Calculations with PET-OMat-S in UPET 0.3.1 serve to find the biaxial strain in the (0001) plane that brings the volume per atom of ZnS (wurtzite) to 19.55 Å³, to within 0.03 Å³. Calculations are available only at -2.4, -1.6, -0.8 and 0 %, so the answer must be chosen from these settings.

At 0 %, the starting point, the result is 20.23 Å³. Because stretching a crystal usually gives it more volume, a value that is too high calls for a move to −1.6 %. That setting gives 19.77 Å³.

A linear estimate from the last two results puts the target at about −2.37 %, so the run is made at −2.4 %, the closest setting available, and gives 19.54 Å³. The result is within the tolerance, which ends the search after three runs.